Tuning the effective hole mass of YNbO4 (Cmmm) by pressure

The question is which pressure brings the effective hole mass of YNbO4 (Cmmm) to 2.193 mₑ, within 0.008 mₑ. Each run uses LAK in VASP 6.6.1. Available settings for runs: 0, 3, 6 and 12 GPa, and none in between.

The search starts at 0 GPa and gets 2.287 mₑ. The first run used the extreme setting and gave a value that is too high, so only settings on one side remain. The next is 6 GPa, which gives 2.197 mₑ. That meets the target of 2.193 mₑ within tolerance. The search stops here, after two runs.